Goal for SiC (zinc blende): find the biaxial strain in the (110) plane at which its Debye temperature reaches 1114.86 K, within 2.00 K. We calculate this with PBEsol in Quantum ESPRESSO. The available settings are limited to 0, +1, +2 and +3 %, and the answer must be sought among these.

First run at +1 %: 1137.96 K. Above target. A second run at +2 % should show the direction. It gives 1127.78 K. Drawing a straight line through the last two points puts the target near +3.3 %. So next is +3 %: 1116.25 K. This falls within the tolerance of the target, and the search ends after three runs.

Here are all the runs from above, in the order they were made:

```
strain (%)	elastic Debye temperature (K)
1	1137.96
2	1127.78
3	1116.25
```